Which of 14 crystals that contain bromine has a minimum direct gap of 4.476 eV, within 0.100 eV? We calculate the minimum direct gap of one candidate at a time with HSE06@PBE in GPAW. The atomic positions and cell shapes are relaxed beforehand with r2SCAN+D3(BJ).

We already know the mean atomic mass for all candidates. Here are the values.

```
candidate   structure  mean atomic mass (u)
SbSBr            Pnma                    78
ZrBr4            P2/c                    82
GeBr4           P-43m                    78
IrBr3            C2/m                   108
TeBr2          rutile                    96
BiBrO            Pnma                   102
HBr            Cmc2_1                    40
BiSBr            Pnma                   107
ZnCdBr2Cl2         Cm                    68
CdBr2            R-3m                    91
NbSeSBr2         C2/m                    73
HBr              I4mm                    40
BiBr3          P6_322                   112
SiBr3            C2/m                    67
```

The search draws on a trend in earlier results for crystals that contain bromine. Those with a higher mean atomic mass mostly show a smaller minimum direct gap.

We begin with CdBr2, which gives 4.053 eV.

The result falls short. The next candidate, ZrBr4, has a lower mean atomic mass of 82 u and yields 4.215 eV.

Drawing a straight line through the latest two points, we expect the target at a mean atomic mass of about 67 u. SiBr3, with 67 u, is the nearest choice and returns 5.130 eV.

Since the value lies above the target, we choose SbSBr for its higher mean atomic mass, 78 u. Its result is 2.571 eV.

On a straight line, the target sits at a mean atomic mass around 70 u. We pick ZnCdBr2Cl2, whose mean atomic mass of 68 u comes closest, and obtain 4.491 eV.

That matches the target of 4.476 eV, and the search ends after five runs.